Target: a transverse strain of 0.577 % for AlGaIn2P4 (R3m), within 0.070 %. Variable: strain along [11-20] under uniaxial stress. Method: GFN1-xTB in tblite. The available settings are limited to -2.4, -1.2, +1.2 and +2.4 %.

The first run, at +1.2 %, gives −0.354 %.

Current result: too low. Because a crystal that is stretched in one direction usually shrinks across it, the search moves to −2.4 %. Result: 0.697 %.

The target lies between the results at −2.4 % and +1.2 %. Next run at −1.2 %, between the two: 0.354 %.

The search ends without a match. Settings −2.4 % and −1.2 % are adjacent and bracket the target of 0.577 %. Neither result is within tolerance. Closest: −2.4 %, with 0.697 %. A straight line between them gives about −2.0 %.

The table gives every run in chronological order.

| strain (%) | transverse strain (%) |
|---|---|
| 1.2 | −0.354 |
| −2.4 | 0.697 |
| −1.2 | 0.354 |